Among crystals of the Cu3Au type that contain platinum, a crystal with the wanted lattice parameter a

The lattice parameter a of 8 crystals of the Cu3Au type that contain platinum is calculated one by one with LAK in VASP until one comes within 0.006 Å of 3.928 Å.

The table below gives the known mean atomic mass of each candidate.

```json
[
  {"candidate": "InPt3", "mean atomic mass (u)": 175},
  {"candidate": "PtW3", "mean atomic mass (u)": 187},
  {"candidate": "PtRu3", "mean atomic mass (u)": 125},
  {"candidate": "FePt3", "mean atomic mass (u)": 160},
  {"candidate": "AgPt3", "mean atomic mass (u)": 173},
  {"candidate": "GaPt3", "mean atomic mass (u)": 164},
  {"candidate": "CdPt3", "mean atomic mass (u)": 174},
  {"candidate": "AlPt3", "mean atomic mass (u)": 153}
]
```

Earlier results for crystals of the Cu3Au type that contain platinum show that those with a higher mean atomic mass mostly have a larger lattice parameter a. This guides the choice of the next candidate. The search starts with GaPt3, which gives a lattice parameter a of 3.959 Å. This is too high, so a crystal with a lower mean atomic mass is next: FePt3, whose mean atomic mass is 160 u. It gives 3.944 Å. A straight line through the last two results puts the target at a mean atomic mass of about 156 u. Of the candidates left, AlPt3 comes nearest (153 u), and it gives 3.927 Å. This crystal is the one that was looked for, and the search ends after three runs.